Among 11 crystals that contain lithium, a crystal with a longitudinal speed of sound of 3.62 km/s, within 0.06 km/s, was sought. The longitudinal speed of sound was calculated for one candidate at a time with PBEsol in SIESTA.

The mean atomic mass of each candidate, known beforehand, is listed below.

| candidate | structure | mean atomic mass (u) |
|---|---|---|
| LiGa2AgSe4 | I-4 | 71.27 |
| BaLiPdH3 | P6_3/mmc | 42.29 |
| LiLuF4 | P2/c | 42.98 |
| Li4Mg3Bi | Im-3m | 38.71 |
| CaLi4CdSn2 | R-3m | 52.21 |
| Li6BrClO2 | P4/mmm | 18.90 |
| Li4NiHg2Sn | R3m | 75.79 |
| Li2AlPd | F-43m | 36.82 |
| LiYTeSe | P3m1 | 75.60 |
| LiIn3 | Cu3Au type | 87.85 |
| LiCuPd | Imma | 58.97 |

The choice of candidates relied on earlier results for crystals that contain lithium, in which the longitudinal speed of sound is mostly lower where the mean atomic mass is higher. The first candidate is Li6BrClO2, with a longitudinal speed of sound of 6.50 km/s. Too high. Moving to a higher mean atomic mass, the next candidate is Li4NiHg2Sn (75.79 u), which yields 3.60 km/s. With this result within the tolerance, the search is complete. It required two runs.